Searching films that contain silver for a wanted electron affinity

The task is to find, among 13 films that contain silver, a crystal with an electron affinity of 4.51 eV within 0.07 eV. We calculate one candidate after another with HSE06@PBE, using GPAW. The crystal structures come from an earlier relaxation with LDA.

The table below lists the band gap for each candidate, taken from earlier calculations.

<table>
<tr><th>candidate</th><th>crystal structure</th><th>film</th><th>band gap (eV)</th></tr>
<tr><td>AgInTe2(110)</td><td>I-42d</td><td>9.0 Å</td><td>1.804</td></tr>
<tr><td>YAgSe2(11-20)</td><td>P3m1</td><td>6.2 Å</td><td>2.195</td></tr>
<tr><td>BeGaAgS3(100)</td><td>P-1</td><td>14.6 Å</td><td>1.643</td></tr>
<tr><td>KNa2AgH4(110)</td><td>–</td><td>10 Å, Ag at the surface</td><td>2.189</td></tr>
<tr><td>Ag3AuS2(0001)</td><td>R32</td><td>11.0 Å</td><td>1.792</td></tr>
<tr><td>Ag2Se(100)</td><td>Cmcm</td><td>9.0 Å</td><td>1.358</td></tr>
<tr><td>AgGaS2(110)</td><td>I-42d</td><td>5.9 Å</td><td>2.694</td></tr>
<tr><td>NaAg2SbS4(100)</td><td>I-42m</td><td>9.1 Å</td><td>2.041</td></tr>
<tr><td>Ag2O(111)</td><td>–</td><td>8 Å, O at the surface</td><td>1.520</td></tr>
<tr><td>LiAgS(100)</td><td>Cmcm</td><td>4.5 Å</td><td>3.397</td></tr>
<tr><td>AlAgTe2(110)</td><td>I-42d</td><td>8.8 Å</td><td>2.102</td></tr>
<tr><td>Ag6SO2(111)</td><td>–</td><td>8 Å, S at the surface</td><td>2.119</td></tr>
<tr><td>Ag6SeO2(111)</td><td>–</td><td>8 Å, Se at the surface</td><td>1.952</td></tr>
</table>

To choose the next candidate, I rely on earlier results for films that contain silver: those with a larger band gap mostly have a smaller electron affinity. For the first candidate, YAgSe2(11-20), we obtain 3.37 eV. With the result below the target, we turn to a smaller band gap. The candidate Ag2Se(100) has a band gap of 1.358 eV and gives 4.60 eV. We fit a straight line to the last two results and obtain a band gap of about 1.419 eV for the target. The closest remaining candidate, Ag2O(111) with 1.520 eV, gives 4.45 eV. The result falls within the tolerance, so this is the crystal the search is after.